## Selection from mercury-doped crystals by substitution energy

Which of 12 mercury-doped crystals has a substitution energy of 0.816 eV within 0.200 eV? To answer this, the substitution energy was calculated candidate by candidate using PBE in VASP. For each candidate, the change in volume per atom is available from earlier calculations and is given in the following table.

| candidate | crystal structure | defect | change in volume (%) |
|---|---|---|---|
| Li2CdPb | Heusler | Hg-doped, cell of 32 atoms | 0.0 |
| Al2Cu2Ag | R3m | Hg-doped, cell of 35 atoms | 1.4 |
| GaInCu2O4 | P-3m1 | Hg-doped, cell of 32 atoms | 4.5 |
| Sc2AlGaIn2N6 | Pmm2 | Hg-doped, cell of 24 atoms | 1.3 |
| ZnCd2S3 | P3m1 | Hg-doped, cell of 24 atoms | 0.3 |
| MgCd3 | P6_3/mmc | Hg-doped, cell of 24 atoms | 0.1 |
| Ba3Na2SrLi2H12 | P-4m2 | Hg-doped, cell of 40 atoms | 3.8 |
| ScGaInN3 | P3m1 | Hg-doped, cell of 24 atoms | 3.0 |
| NaTeHO4 | P2_1/c | Hg-doped, cell of 28 atoms | 0.9 |
| ScAlCl6 | R-3 | Hg-doped, cell of 32 atoms | 3.2 |
| Li2TaNbO6 | R3 | Hg-doped, cell of 40 atoms | 4.0 |
| Y2ScInN4 | I-4m2 | Hg-doped, cell of 32 atoms | 0.6 |

For mercury-doped crystals, earlier results indicate that the substitution energy tends to be higher when the change in volume per atom is larger. This was used to select the next candidate. First, Hg-doped GaInCu2O4 was calculated. The result is 4.054 eV. This is above the target, so a crystal with a smaller change in volume per atom was chosen next: Hg-doped Al2Cu2Ag, whose change in volume per atom is 1.4 %. It gives 0.748 eV. The result matches the target of 0.816 eV within the tolerance, so this is the crystal sought.